Problem: at which biaxial strain in the (001) plane does the minimum direct gap of CsCdF3 (cubic perovskite) reach 5.15 eV, within 0.02 eV? We answer this with r2SCAN calculations in VASP. Calculations are available only at the following settings: -2, -1, 0, +1 and +2 %.

A first calculation at -2 % returns 5.39 eV. Our first choice was an extreme setting, and it produced a value that is too high. Only one side of the range is left to search. Running 0 % gives 5.26 eV.

Next, a straight line through the two latest points suggests about +1.7 %. The nearest available choice, +2 %, yields 5.04 eV. Fitting a straight line to the last two results puts the target at roughly +1.0 %. Running at +1 %, the nearest setting, gives 5.15 eV. Here the result meets the target within the tolerance, and the search is complete after four runs.